This search seeks the shear strain between [1-100] and [0001] for which TaAg2SbO6 (R-3) has a band gap of 1.364 eV, with a tolerance of 0.002 eV. Each run is a PBEsol calculation performed in CP2K. The crystal structures used in these calculations had previously been relaxed with PBE. Within this study, a crystal can be evaluated at 0, +1.8, +3.6 and +5.4 % only.

Starting at +5.4 %, one obtains 1.257 eV. The first run used the extreme setting, and the value it gave is too low. Only settings on one side of the range remain, so +3.6 % is tried next. It gives 1.329 eV. The previous step went the right way without going far enough. A run at +1.8 %, beyond it, yields 1.361 eV. Although the change was in the right direction, the target was not reached. Continuing to 0 % yields 1.369 eV. The adjacent settings 0 % and +1.8 % enclose the target of 1.364 eV between their results, and no further setting lies between them. Neither result is within the tolerance. The closest result is that of +1.8 %, 1.361 eV, and a straight line between the two reaches the target near +1.1 %.